Reaching a chosen in-plane stress in Fe4Ni (Fmmm) by adjusting biaxial strain in the (001) plane

The question here concerns Fe4Ni (Fmmm): what biaxial strain in the (001) plane brings its in-plane stress to −6.096 GPa, give or take 0.600 GPa? Calculations with PET-OMat-S, carried out in UPET 0.3.1, provide the answer. The calculations, however, can only be carried out at -2, -1, +1 and +2 %, and at no other settings.

Starting at +2 %, we obtain 5.087 GPa. The result up to this point is too high. It is known that more stretching needs more tensile stress, so the setting has to be shifted accordingly, and with +1 % the calculation gives 2.689 GPa. The linear estimate based on the two most recent runs is about −2.7 %. Since −2 % is the nearest setting available, we calculate there and find −6.448 GPa. Since this is within the tolerance, no further runs are needed, and the search ends after three runs.